# Search among crystals of space group P4/mmm for a crystal with the wanted density

This search looks for a crystal with a density of 4.44 g/cm³, within 0.50 g/cm³, among 12 crystals of space group P4/mmm. Each candidate in turn gets a PBEsol calculation in ABINIT 10.8.3. Below, each candidate appears with its known mean atomic mass.

```
candidate  mean atomic mass (u)
CuF2                       33.8
NaBi                      116.0
MnIr                      123.6
CuAu                      130.3
NbRu                       97.0
ZrTiN2                     41.8
TaRu                      141.0
NbRh                       97.9
Bi                        209.0
Al2Cu                      39.2
TiRh                       75.4
NiPt                      126.9
```

Among crystals of space group P4/mmm, a higher mean atomic mass mostly goes with a higher density, according to earlier results. The search uses this to choose among the candidates.

The search begins with ZrTiN2. Its density comes out at 6.49 g/cm³. To bring the result down toward the target, we choose a lower mean atomic mass: CuF2 with 33.8 u, giving 3.71 g/cm³. The result lies below the target. We move to a higher mean atomic mass and take Al2Cu (39.2 u), which yields 4.12 g/cm³. This crystal matches the target of 4.44 g/cm³, so no further candidate is needed.